For W3MoO12 (Pmm2), the strain along [010] under uniaxial stress is sought at which the volume per atom equals 14.01 Å³ to within 0.01 Å³. The runs are done with PET-OMAD-S in UPET 0.3.1. The available settings are limited to 0, +0.8, +1.6 and +2.4 %.

The search starts at 0 %, which gives 13.92 Å³. So far the value was too low. The next setting, +1.6 %, lies on the side indicated by the fact that stretching a crystal usually gives it more volume. Its result was 13.98 Å³. A linear estimate points to roughly +2.40 %, so the next run is at the nearest setting, +2.4 %. It gives 14.01 Å³. This lies within the tolerance of the target, so the search ends.